This page records a search for the biaxial strain in the (0001) plane at which the maximum zone-centre phonon frequency without LO shift of BN (P6_3/mmc) comes to 1232.19 cm⁻¹, with a tolerance of 10.00 cm⁻¹. All runs use rev-vdW-DF2 in VASP. Any answer must be taken from the settings that can actually be run, which are -2, -1, 0, +1 and +2 %.

At 0 %, the first value obtained is 1345.73 cm⁻¹. The value is too high, but one run alone does not tell us which way to move. A second run at −2 % gives 1459.06 cm⁻¹. A linear estimate from the last two runs gives about +2.0 %. The nearest setting we can use is +2 %, and it yields 1238.90 cm⁻¹. This meets the target of 1232.19 cm⁻¹ within the tolerance, so no further runs are needed.

Here is the full list of runs from this section, in the order they were run.

| strain (%) | max. phonon at Γ, no LO shift (cm⁻¹) |
|---|---|
| 0 | 1345.73 |
| −2 | 1459.06 |
| 2 | 1238.90 |